Finding the biaxial strain in the (0001) plane that gives LiNbO3 (R3c) the wanted strain normal to the plane

Using LDA in VASP 6.6.1, I searched for the biaxial strain in the (0001) plane at which the strain normal to the plane of LiNbO3 (R3c) equals 2.04 %, within a tolerance of 0.20 %. Only the settings -3, -1.5, +1.5 and +3 % can be run, and no values in between.

The starting point was +3 %, where the result was -1.76 %. With the result too low, I relied on the fact that a crystal that is stretched in a plane usually gets thinner across it. That points towards +1.5 %, which gave -0.92 %. Drawing a straight line through the last two results, one arrives at about -3.8 %. The closest setting available is -3 %, and it gave 2.02 %. With this result the target is met within the tolerance, after three runs.

The runs described above are listed below in the order in which they were made.

```
strain (%)	normal strain (%)
3	-1.76
1.5	-0.92
-3	2.02
```